**Finding the share of Pt replaced by Zr that gives PtSi (Pnma) a target density of states near the Fermi level**

We run VASP 6.6.1 with r2SCAN at several values of the share of Pt replaced by Zr until the density of states near the Fermi level of PtSi (Pnma) lies within 0.010 states/eV per atom of 0.250 states/eV per atom. Runs are possible only at 0, 6.25, 12.5 and 25 %, and the search therefore stays within this set.

At 12.5 %, the first calculation yields 0.358 states/eV per atom. Too high. A single run gives no direction, so we add a run at 25 %, which yields 0.434 states/eV per atom. We turn back and try 6.25 % instead. The result is 0.282 states/eV per atom. The last two runs define a line that meets the target at roughly 2.3 %. We take the nearest setting, 0 %, and get 0.224 states/eV per atom. Between the adjacent settings 0 % and 6.25 % the result passes the target of 0.250 states/eV per atom, but neither value is close enough. The best available is 0 %, which gives 0.224 states/eV per atom. A linear estimate puts the target at about 2.8 %.